# InAuO (Cmme): pressure required for a target volume per atom

Question: at which pressure does the volume per atom of InAuO (Cmme) reach 16.9 Å³, within 0.2 Å³? Answered by calculations with PBE+D3 in GPAW 26.7.0. Only the following settings are open for runs: 0, 3, 6, 9 and 12 GPa.

Run 1, at 0 GPa, gives 21.2 Å³. So far the value is too high. The next run uses 6 GPa, chosen because pressure lowers the volume per atom. It gives 18.1 Å³. From a linear estimate through the last two points, the target lies at about 8.3 GPa. The nearest setting available is 9 GPa, which gives 17.4 Å³. The last two runs, joined by a straight line, put the target near 11.1 GPa. At 12 GPa, the nearest setting, the result is 16.9 Å³. The target was 16.9 Å³, and this result is within tolerance. Done.

All runs described above are listed below in the order they were made.

| pressure (GPa) | volume per atom (Å³) |
|---|---|
| 0 | 21.2 |
| 6 | 18.1 |
| 9 | 17.4 |
| 12 | 16.9 |